Which of 15 crystals of three elements has a band gap of 2.7 eV, within 0.2 eV? The candidates were calculated one at a time with PBE0@PBE in GPAW 26.7.0 to answer this. The geometries were taken from an earlier relaxation with r2SCAN.

The mean atomic mass, already known for each candidate, is listed in the following table.

```
candidate,mean atomic mass (u)
GaAlAs2 (R3m),61.6
BPS4 (I-4),28.3
TaNO (P2_1/c),70.3
Mg2In2O5 (P6_3/mmc),39.8
Rb2PtI6 (Fm-3m),125.3
GaInS3 (Cc),56.1
Al5Ga3N8 (P1),28.5
HfGe2N4 (spinel),54.3
TaNbO5 (P2/m),50.6
Cd2SeS (P-4m2),84.0
MgCd2Te3 (Imm2),105.3
CaZrO3 (cubic perovskite),35.9
Zn3CdO4 (P-4m2),46.6
Hf2ZnO5 (Cmcm),62.8
Pb3Te2Se (P-3m1),159.3
```

Since earlier results for crystals of three elements mostly pair a higher mean atomic mass with a smaller band gap, candidates were chosen with this in mind.

The first calculation, for Pb3Te2Se, gives a band gap of 1.5 eV. Being too low, the result leads to Rb2PtI6, a candidate with a lower mean atomic mass of 125.3 u. Its calculation gives 1.8 eV. To raise the value, the search moves to a lower mean atomic mass and takes MgCd2Te3 (105.3 u), which gives 2.6 eV. This is the crystal that was sought, and the search ends here.